Using SevenNet with SevenNet-0+D3(BJ), we calculate the mean nearest-neighbour distance of 14 crystals that contain silicon, one at a time, looking for a value of 1.74 Å within 0.03 Å. For every candidate, the mean atomic mass is already known and is given in the following table.

| candidate | mean atomic mass (u) |
|---|---|
| Mg4SiSnO8 (F-43m) | 26.57 |
| Si3N4 (P31c) | 20.04 |
| HfSi2GeSn2N8 (Cm) | 46.91 |
| WSiO5 (I4mm) | 41.70 |
| ZrSi3S8 (P2/m) | 36.00 |
| ZrHfSiGeO8 (I-4) | 41.54 |
| Al4SiSnO10 (Amm2) | 25.92 |
| Si2N2O (Cmc2_1) | 20.04 |
| SiGeSn2O8 (Pmmm) | 38.84 |
| HfTi2SiO8 (C2/m) | 35.86 |
| Ru2Si3 (Pbcn) | 57.28 |
| HfTiSi2O8 (I-4m2) | 34.21 |
| SiGe6Sn5 (P3m1) | 88.12 |
| Mg2HfSiO6 (R3) | 35.12 |

To guide the choice, we rely on earlier results for crystals that contain silicon: where the mean atomic mass is higher, the mean nearest-neighbour distance is mostly larger as well.

We start with Mg4SiSnO8. Its mean nearest-neighbour distance is calculated to be 1.88 Å.

This is too high, so the next candidate should have a lower mean atomic mass: Si3N4, with 20.04 u. It gives 1.73 Å.

That is within the tolerance, so the search ends here after two runs.